The search ran over 12 crystals of four elements, looking for a mean nearest-neighbour distance of 2.09 Å within 0.02 Å. Candidates were calculated one after another with r2SCANh in VASP 6.6.1.

For every candidate the mean atomic mass was on hand from the start, listed in the table below.

```
candidate	structure	mean atomic mass (u)
Sr2NbAlO6	Fm-3m	39.11
LiAgB2S4	I-4	33.08
HfZnCu2S4	I-4	62.40
Cu2ZnSnS4	I-4	54.93
CdCu2SnS4	I-42m	60.81
Sc2AgAsSe2	I-4m2	71.77
In2AgAsSe2	I-4m2	95.06
Ca2NbAlO6	Fm-3m	29.60
Li2CdSnS4	I-42m	46.66
CdAu2SiTe4	I-42m	130.60
Li2CdSiTe4	I-42m	83.10
NaGa2AgSe4	I-4	73.27
```

Among crystals of four elements, earlier results showed a higher mean atomic mass mostly going with a larger mean nearest-neighbour distance, and that guided which candidate we picked. We picked HfZnCu2S4 to start with, and it came out at 2.33 Å. Since the result was above the target, we moved to a lower mean atomic mass and took LiAgB2S4 (33.08 u), which gave 2.08 Å. This was the crystal we wanted, so we stopped there.